# Screening crystals that contain oxygen for a target minimum direct gap

Target: a minimum direct gap of 6.096 eV, within 0.200 eV, among 15 crystals that contain oxygen. Each candidate is calculated in turn using HSE06@PBE in GPAW 26.7.0. Before the calculations, the structures were relaxed using PBEsol.

The table gives the known mean atomic mass for every candidate.

| candidate | mean atomic mass (u) |
|---|---|
| AuBiO2 (P3m1) | 109.5 |
| MgSeO4 (Cmcm) | 27.9 |
| Ca2SiO4 (P-3m1) | 24.6 |
| AuMo2SbO8 (P2) | 53.2 |
| RbTlO2 (R-3m) | 80.5 |
| SiGe2SnO8 (Pm) | 35.0 |
| WTeO6 (P4mm) | 50.9 |
| SiGe2SnO8 (P-1) | 35.0 |
| YBi2O4F (P4/mmm) | 73.7 |
| ZrO2 (Pbcn) | 41.1 |
| Ba2YTaO6 (P4/mmm) | 64.1 |
| SiP2O7 (P6_3/m) | 20.2 |
| LaLu2YO6 (P4/mmm) | 67.4 |
| Ge2CO6 (C2) | 28.1 |
| Zn2CdO3 (Imm2) | 48.5 |

For crystals that contain oxygen, earlier data link a higher mean atomic mass to a smaller minimum direct gap in most cases, and this steers the selection.

Starting with SiGe2SnO8 (P-1), the calculated minimum direct gap is 3.693 eV.

As the value is below the target, SiP2O7 is chosen next for its lower mean atomic mass of 20.2 u. It yields 8.129 eV.

Drawing a straight line through the last two points gives a mean atomic mass of roughly 27.0 u. Nearest among the rest is MgSeO4 (27.9 u), yielding 5.157 eV.

A linear estimate from the last two results places the target near a mean atomic mass of 25.5 u. The closest remaining candidate is Ca2SiO4, at 24.6 u, which gives 6.023 eV.

The search ends with this crystal, which meets the target after four runs.